Goal: an in-plane stress of 2.907 GPa for WMoS4 (P-6m2), within 0.600 GPa, by adjusting the biaxial strain in the (0001) plane. All runs use LDA in GPAW 26.7.0. The available settings are -2, -1, +1 and +2 %. I cannot run the calculation at any other value.

At -2 %, the first calculation yields -6.614 GPa. At this point the result was too low. It is known that more stretching needs more tensile stress, so the next run used +1 % and gave 2.992 GPa. That is within the tolerance, so the search stops here. If I interpolate between the runs, exactly 2.907 GPa corresponds to roughly +0.97 %.